The aim is the pressure giving Ba2TaBiO6 (R-3) a volume per atom of 15.172 Å³, within 0.060 Å³, found by r2SCAN calculations in VASP. The runs are restricted to 0, 3, 6, 9 and 12 GPa.

A first calculation at 12 GPa yields 14.665 Å³. It is known that pressure lowers the volume per atom. As the value obtained so far is too low, 6 GPa is chosen next and yields 15.182 Å³. As this lies within the tolerance, no further runs are needed. The search took two runs.